Which of 16 crystals that contain niobium has a minimum direct gap of 4.43 eV, to within 0.10 eV? The minimum direct gap is calculated with mBJ in VASP, one candidate at a time. It should be borne in mind that the atomic positions and cell shapes come from a prior relaxation with PBEsol. The known mean atomic masses of the candidates are these.

| candidate | mean atomic mass (u) |
|---|---|
| TaNbAg2O6 (P4/m) | 58.6 |
| YNbO4 (Cmmm) | 41.0 |
| Li2NbSbO6 (R3) | 32.5 |
| TaNbAg2O6 (R-3) | 58.6 |
| Na2NbNO6 (R32) | 24.9 |
| K2TaNbO6 (P4/mmm) | 44.8 |
| YNbSi2O8 (I-4) | 30.5 |
| LiTaNbHO6 (R3) | 37.8 |
| YNbO4 (I-4m2) | 41.0 |
| K2TaNbO6 (Pm) | 44.8 |
| Y2TaNbO8 (P-4m2) | 48.3 |
| LaScNb2O8 (I-4) | 41.5 |
| Li2TaNbO6 (P4/m) | 38.4 |
| ScNbPb2O6 (Pmm2) | 64.8 |
| TaNbAg2O6 (R3) | 58.6 |
| NbInO4 (Cmmm) | 45.3 |

For crystals that contain niobium, earlier results indicate that the minimum direct gap is mostly smaller where the mean atomic mass is higher. We let this steer the search. The first candidate is LiTaNbHO6, whose minimum direct gap comes out at 4.07 eV. That is too low, so we turn to a crystal with a lower mean atomic mass: Li2NbSbO6, whose mean atomic mass is 32.5 u. It gives 4.26 eV. From a linear estimate, a mean atomic mass of about 27.8 u should hit the target. Of the remaining crystals, YNbSi2O8 is closest at 30.5 u, and its result is 3.51 eV. The value for YNbSi2O8 lies further from the target than before. The mean atomic mass is evidently not all that counts, and we proceed. Since the value is too low, we choose Na2NbNO6, with a lower mean atomic mass of 24.9 u, and obtain 4.49 eV. This crystal is therefore the one we wanted, found after four runs.